The question is which of 8 crystals that contain selenium reaches a formation energy of -0.562 eV/atom, within 0.020 eV/atom. We answer it by calculating one candidate after the other with PET-MAD-S 1.6 in UPET. We start from the mean atomic mass of the candidates, known in advance and given in the following table.

\begin{tabular}{lrr}
\hline
candidate & structure & mean atomic mass (u) \\
\hline
Zn3Hg2PbSe6 & Cm & 106.53 \\
Pb4TeSeS2 & C2/m & 137.44 \\
Li2GeSeS2 & Cc & 38.27 \\
ZrSnSe2S2 & Cm & 72.00 \\
MgHgSe2 & P3m1 & 95.71 \\
Zn5TeSe2S2 & I-4m2 & 67.66 \\
Pb3Te2Se & P-3m1 & 159.30 \\
CdSe & NiAs type & 95.69 \\
\hline
\end{tabular}

Earlier results for crystals that contain selenium show that those with a higher mean atomic mass mostly have a higher formation energy. We use this to guide the choice.

1. Our first candidate, ZrSnSe2S2, has a formation energy of -1.050 eV/atom.
2. Too low, then, and so the next candidate should have a higher mean atomic mass. We take Pb3Te2Se (159.30 u) and find -0.573 eV/atom.

That is close enough to the target of -0.562 eV/atom, so this crystal is our answer.